**Searching over pressure for a target elastic constant C11 in AlN (wurtzite)**

At which pressure does the elastic constant C11 of AlN (wurtzite) come to 401 GPa, within 4 GPa? I answered this with PBEsol calculations in VASP. The available settings are 0, 5, 10, 15 and 20 GPa. No runs are possible between or beyond these values.

I began with a run at 0 GPa and got 381 GPa. The first run, made at the limit of the available settings, produced a value that was too low. All remaining candidates therefore lay on one side of it, and of these I took 5 GPa, which gave 402 GPa. Since this lies within the tolerance, no further runs were needed. The search took two runs in total. Interpolating between the runs, I estimate that exactly 401 GPa would be reached at about 4.76 GPa.